### Screening crystals that contain yttrium by effective electron mass

Using LDA in Quantum ESPRESSO, we calculate the effective electron mass of 9 crystals that contain yttrium one at a time until one reaches 0.247 mₑ, within 0.040 mₑ. Before these calculations, we relax the crystal structures with PBE. Previous calculations supply the band gap for all candidates, which the table shows.

| candidate | structure | band gap (eV) |
|---|---|---|
| YScIn2N4 | Fmmm | 1.12 |
| YScInN3 | P3m1 | 1.10 |
| Y2ScInN4 | R3m | 0.78 |
| YScSi2O7 | C2 | 4.50 |
| Y2Sc2InN5 | R3m | 0.54 |
| YScIn2N4 | P-1 | 0.77 |
| YBi2ClO4 | P4/mmm | 1.28 |
| Y2ScInN4 | C2/m | 0.89 |
| La5YO9 | R3 | 3.83 |

Earlier results on crystals that contain yttrium point to a trend: where the band gap is larger, the effective electron mass is mostly larger. This trend guides the choice.

The first candidate is YScIn2N4 (Fmmm). It gives 0.193 mₑ.

That is too low, so we turn to a crystal with a larger band gap: YBi2ClO4, with 1.28 eV. It gives 0.262 mₑ.

So this is the crystal we want. The search takes two runs in total.